At which strain along [0001] under uniaxial stress does the volume per atom of Ge3Sn (P3m1) come to 26.172 Å³, within 0.007 Å³? This question is answered here with MACE-MPA-0 calculations in MACE 0.3.16. Only the settings -0.5, 0, +0.5 and +1 % were available for the runs.

The first run, at 0 %, gives 26.221 Å³.

Physics gives a clear hint here: stretching a crystal usually gives it more volume. With the value too high, the next setting to try was -0.5 %, and it produced 26.175 Å³. That is within the tolerance, so this run concluded the search.